This section searches 13 crystals of space group Imm2 for a mean nearest-neighbour distance of 2.3621 Å within 0.0200 Å, calculating one candidate after another with LDA in VASP.

The mean atomic mass of each candidate, known beforehand, is given in the table.

| candidate | mean atomic mass (u) |
|---|---|
| Ga3SbP2 | 65.48 |
| B3SbP2 | 36.02 |
| LuScAlN3 | 48.15 |
| Al3SbP2 | 44.11 |
| TaNbAsP | 94.94 |
| ZnCd2Te2S | 96.24 |
| Ga2In3Sb3As2 | 99.90 |
| Al2GaIn5Sb8 | 104.49 |
| SrCaCuO3 | 39.87 |
| CoNiPtSi6 | 53.47 |
| GeSn4C | 93.25 |
| Al4GaP5 | 33.25 |
| SrCaHf2O6 | 58.07 |

Rule from earlier results, limited to crystals of space group Imm2: a higher mean atomic mass mostly goes with a larger mean nearest-neighbour distance. This rule guides the choice.

The first candidate is Ga2In3Sb3As2, with a mean nearest-neighbour distance of 2.6188 Å.

Too high. Next: Ga3SbP2, with a lower mean atomic mass (65.48 u). Result: 2.3778 Å.

This crystal is the one sought, and the search ends after two runs.